## Screening crystals that contain boron for a specified volume per atom

Calculations with r2SCAN in the unnamed plane-wave code are used to find, among 10 crystals that contain boron, one whose volume per atom equals 14.892 Å³ within 0.400 Å³. One candidate is calculated at a time.

The mean atomic mass, known for all candidates, is given in the table below.

| candidate | mean atomic mass (u) |
|---|---|
| TiB (rock salt) | 29 |
| ZrB (rock salt) | 51 |
| LaB6 (Pm-3m) | 29 |
| B4As3N (I-42m) | 35 |
| Fe2B (I4/mcm) | 41 |
| BiB (zinc blende) | 110 |
| InB3As4 (I-42m) | 56 |
| OsBF6 (R-3) | 39 |
| Al3BSb4 (Cm) | 72 |
| B2BiAs (P-4m2) | 76 |

For crystals that contain boron, earlier results indicate that mean atomic mass and volume per atom mostly rise together. Candidates with a higher mean atomic mass are therefore expected to have a larger volume per atom. The first calculation, for OsBF6, yields 9.548 Å³. This result is too low. A crystal with a higher mean atomic mass is therefore next. This is InB3As4, with a mean atomic mass of 56 u. It gives 16.818 Å³. A straight line through the last two results puts the target at a mean atomic mass of about 51 u. Of the remaining candidates, ZrB comes nearest (51 u) and gives 14.813 Å³. This crystal is the one that was sought, and the search ends here.